# Tuning ZrS2 (CdI2 type) to a chosen minimum direct gap by varying the number of layers

The question here is at which number of layers the minimum direct gap of ZrS2 (CdI2 type) reaches 1.642 eV, within 0.008 eV. We answer it with PBE calculations in VASP. The geometries used here come from an earlier relaxation with PBE+D3(BJ). Runs can be done at 1, 2, 3 and 5 layers, but not at any setting in between or beyond.

We start at 3 layers and get 1.626 eV.

Since the result is too low and the direction is not yet known, we make a second run at 2 layers. The result is 1.645 eV. That is close enough to the target of 1.642 eV, so the search ends after two runs.